**Screening crystals of space group Pmm2 for a prescribed volume per atom**

To identify which of 11 crystals of space group Pmm2 has a volume per atom of 17.9 Å³ within 0.4 Å³, we compute the volume per atom of individual candidates sequentially with rev-vdW-DF2 in VASP.

The mean atomic mass of each candidate, already known, is listed below.

```json
[
  {"candidate": "ScAlSb2O6", "mean atomic mass (u)": 41},
  {"candidate": "ReMo3S8", "mean atomic mass (u)": 61},
  {"candidate": "AlFeCl2O2", "mean atomic mass (u)": 31},
  {"candidate": "MgSnO2", "mean atomic mass (u)": 44},
  {"candidate": "TaWMo2Se8", "mean atomic mass (u)": 99},
  {"candidate": "GaB3PN3", "mean atomic mass (u)": 22},
  {"candidate": "FeNiSeS", "mean atomic mass (u)": 56},
  {"candidate": "WMo3S8", "mean atomic mass (u)": 61},
  {"candidate": "AlFeAs2O6", "mean atomic mass (u)": 33},
  {"candidate": "Ti2TaMoSe8", "mean atomic mass (u)": 84},
  {"candidate": "TiTaMo2Te8", "mean atomic mass (u)": 120}
]
```

Within crystals of space group Pmm2, a higher mean atomic mass has mostly been found together with a larger volume per atom in previous results, and this observation informs which candidate is examined next. Calculation of the volume per atom of MgSnO2, the first candidate, gives 17.1 Å³. The result being too low, the search proceeds to FeNiSeS, whose mean atomic mass of 56 u is higher. It returns 17.2 Å³. With the result too low, WMo3S8 is selected for its higher mean atomic mass (61 u). Its calculated value is 17.9 Å³. This identifies the crystal sought, and no further candidates need to be examined.